Task: which of 11 crystals of space group Cm has a minimum optical phonon frequency of 67.35 cm⁻¹, within 4.00 cm⁻¹? We calculate the minimum optical phonon frequency with PBE in GPAW, one candidate at a time. Earlier calculations provide one more number per candidate, the bulk modulus. See the table.

| candidate | bulk modulus (GPa) |
|---|---|
| Al4SbAsP2 | 67.84 |
| TaNbP2 | 197.03 |
| MgZn2CdTe4 | 37.87 |
| GaInS3 | 23.88 |
| Na2Bi2TeS3 | 32.24 |
| NbVAs4 | 122.77 |
| CuAu2TeS3I | 17.77 |
| Zn2CdSe2S | 56.23 |
| MgZnCd2Te4 | 35.70 |
| Al2GaSbAs2 | 58.87 |
| SiGe | 74.85 |

For crystals of space group Cm, earlier results show that a higher bulk modulus mostly goes with a higher minimum optical phonon frequency. We use this to pick the next candidate. The first candidate is Na2Bi2TeS3. The calculation gives 36.98 cm⁻¹. This is too low. So we pick a crystal with a higher bulk modulus: SiGe, with 74.85 GPa. It gives 88.70 cm⁻¹. A linear estimate from the last two results gives a bulk modulus of about 57.26 GPa. Among the crystals left, Zn2CdSe2S is nearest, at 56.23 GPa. It gives 52.32 cm⁻¹. We draw a straight line through the last two results. It points to a bulk modulus of about 63.92 GPa. The closest remaining crystal is Al4SbAsP2 (67.84 GPa). Its result is 66.61 cm⁻¹. This is the crystal we were looking for.